The aim here is to find, among 10 crystals of space group I-4, one with an elastic constant C33 of 50.86 GPa to within 4.00 GPa. Each candidate gets its own PET-OMat-S+D3(BJ) calculation in UPET, one after the other. The table below collects the mean nearest-neighbour distance of each candidate, taken from earlier calculations.

```
candidate	mean nearest-neighbour distance (Å)
TiCu2PbSe4	2.4723
Ga4InAs5	2.4803
AlGa4As5	2.4571
LiGeBSe4	2.1776
YScGa2N4	2.0274
In5AsP4	2.5606
Al4SeC2S	2.0739
TiSi5N8	1.7512
Mg5Te4Se	2.6753
MgCdPb2P4	2.5503
```

For crystals of space group I-4, past results suggest that a lower elastic constant C33 usually comes with a larger mean nearest-neighbour distance. We pick candidates with that in mind.

The first candidate is TiCu2PbSe4, and it gives 61.99 GPa.

The value is too high, so we went for MgCdPb2P4, which has a larger mean nearest-neighbour distance of 2.5503 Å. It gives 70.24 GPa.

For MgCdPb2P4 the result moved away from the target, which shows that the mean nearest-neighbour distance alone does not settle it. The search continues. To bring the value down to the target, we chose a crystal with a larger mean nearest-neighbour distance, namely Mg5Te4Se at 2.6753 Å. The result is 46.97 GPa.

This is the one we were looking for, found after three runs.